Objective: a band gap of 0.45 eV ± 0.09 eV among 12 crystals of space group Amm2 that contain tin. Method: PBE in VASP 6.6.1, one candidate per run. Table of volumes per atom for all candidates, taken from earlier calculations:

| candidate | volume per atom (Å³) |
|---|---|
| Ba2Ti4SnPbO12 | 14.43 |
| GeSnC14 | 7.52 |
| TiGe2SnO6 | 13.36 |
| Si14GeSn | 21.41 |
| Co2Cu3AgSn2 | 14.71 |
| KLuSn2O6 | 13.77 |
| Si5SnC2 | 16.08 |
| Cu2AuSn | 16.56 |
| Mg14ZrSn | 22.66 |
| Y2GaSn2Bi | 26.75 |
| Sr2ZrSnO6 | 14.24 |
| Sr2TiSnO6 | 13.23 |

Earlier results for crystals of space group Amm2 that contain tin show that those with a larger volume per atom mostly have a smaller band gap. This guides the choice of candidates. The first candidate is Sr2ZrSnO6. Its band gap comes out as 2.36 eV. This is too high, so a crystal with a larger volume per atom is next: Mg14ZrSn, with 22.66 Å³. It gives 0.00 eV. A straight line through the two latest points meets the target near a volume per atom of 21.05 Å³, so Si14GeSn (21.41 Å³) is chosen. Result: 0.42 eV. This crystal meets the target, and no further candidates need to be checked.